### Screening crystals of space group R3m for a crystal with a given mean nearest-neighbour distance

Which of 12 crystals of space group R3m has a mean nearest-neighbour distance of 2.478 Å, within 0.050 Å? We answer this by calculating candidates one by one with r2SCAN+D3(BJ) in VASP. The following table gives the known mean atomic mass for every candidate.

<table>
<tr><th>candidate</th><th>mean atomic mass (u)</th></tr>
<tr><td>GaSe</td><td>74.3</td></tr>
<tr><td>SnP</td><td>74.8</td></tr>
<tr><td>AlIn4As3P2</td><td>77.3</td></tr>
<tr><td>AlGaO3</td><td>28.9</td></tr>
<tr><td>Sb2TeSe2</td><td>105.8</td></tr>
<tr><td>RbK2Au3Sb2</td><td>124.8</td></tr>
<tr><td>BiSbTe2Se</td><td>133.0</td></tr>
<tr><td>SnSeS</td><td>76.6</td></tr>
<tr><td>HfMoS4</td><td>67.1</td></tr>
<tr><td>InBPN</td><td>42.7</td></tr>
<tr><td>Sc3SbTe6</td><td>102.2</td></tr>
<tr><td>SbAsTe2Se</td><td>106.2</td></tr>
</table>

Earlier results for crystals of space group R3m show that those with a higher mean atomic mass mostly have a larger mean nearest-neighbour distance. This guides the choice of the next candidate.

The first candidate is BiSbTe2Se, and its mean nearest-neighbour distance comes out as 3.013 Å. Being above the target, this points to a lower mean atomic mass, so we try Sc3SbTe6 at 102.2 u. It yields 2.900 Å. The result is too high. Following the rule of thumb, we pick GaSe, which has a lower mean atomic mass of 74.3 u, and obtain 2.444 Å. The result agrees with 2.478 Å within the tolerance, so this is the crystal that was sought.